10 crystals of three elements are candidates. Target elastic constant C11: 45.49 GPa, within 1.00 GPa. Each is calculated in turn with HSE06 in VASP 6.6.1. Volume per atom for each candidate, from earlier calculations:

| candidate | structure | volume per atom (Å³) |
|---|---|---|
| GaAgSe2 | I-42d | 25.078 |
| TiIrSb | half-Heusler | 18.968 |
| CsPbBr3 | cubic perovskite | 42.389 |
| AlAgTe2 | I-42d | 30.786 |
| AlAgTe2 | P-4m2 | 30.773 |
| MgPbP2 | I-42d | 26.204 |
| MgCdSe2 | P-4m2 | 27.610 |
| Ga2SiSe | I-42d | 23.146 |
| CsZnP | P-6m2 | 28.649 |
| Cd2SeS | I-42d | 27.209 |

For crystals of three elements, earlier results link a larger volume per atom mostly to a lower elastic constant C11, which guides the next choice. Run 1 is AlAgTe2 (I-42d), with elastic constant C11 at 61.60 GPa. To bring the result down, CsPbBr3 was tried, having a larger volume per atom of 42.389 Å³. It gives 45.71 GPa. That meets the target. The search ends with this crystal after two runs.